We want the strain along [010] under uniaxial stress that brings the minimum direct gap of Si2GeN4 (Cc) to 3.714 eV, with a tolerance of 0.007 eV. To find it, we run calculations with GFN1-xTB in tblite at several settings. Keep in mind that results can be obtained for -0.5, 0, +0.5 and +1 % only, so those are the settings we can check.

Our first try is at 0 %, and it comes out at 3.680 eV. Too low so far. To see which way the value moves, we make a second run at +1 %, which gives 3.575 eV. Using a linear estimate through the last two points gives about −0.32 %. The nearest setting is −0.5 %, and there the value is 3.717 eV. That is within the tolerance of the target, so no further runs are needed.